**Search over strain along [100] under uniaxial stress for the target volume per atom of La2TiO5 (Pnma)**

The goal is the strain along [100] under uniaxial stress that brings the volume per atom of La2TiO5 (Pnma) to 15.58 Å³, with a tolerance of 0.01 Å³. The runs use PET-OMat-S in UPET 0.3.1. Only the settings -3, -2, -1 and 0 % are available for runs.

The search begins at -1 %, with a result of 15.64 Å³.

The value so far is too high. Since stretching a crystal usually gives it more volume, the search moves to -3 %, which gives 15.53 Å³.

From a linear estimate on the last two points, the target lies at about -2.1 %. The run at the nearest setting, -2 %, gives 15.58 Å³.

The target of 15.58 Å³ is met within the tolerance, so no further run is needed.